## Finding the biaxial strain in the (0001) plane that gives Ta2Fe4O9 (P-3c1) the strain normal to the plane I want

To find the biaxial strain in the (0001) plane at which Ta2Fe4O9 (P-3c1) has a strain normal to the plane of 0.86 % (within 0.20 %), I ran a series of PBE calculations with VASP. Keep in mind that the available settings are limited to -1.5, -0.75, +0.75 and +1.5 %.

Starting at -1.5 %, the calculation yields 1.55 %. The value so far is too high, and since a crystal that is stretched in a plane usually gets thinner across it, the next setting to try is +0.75 %, which gives -0.77 %. A linear estimate from the last two results points to roughly -0.83 %. Running at -0.75 %, the nearest setting to that, gives 0.78 %. The result is within the tolerance, which ends the search after three runs.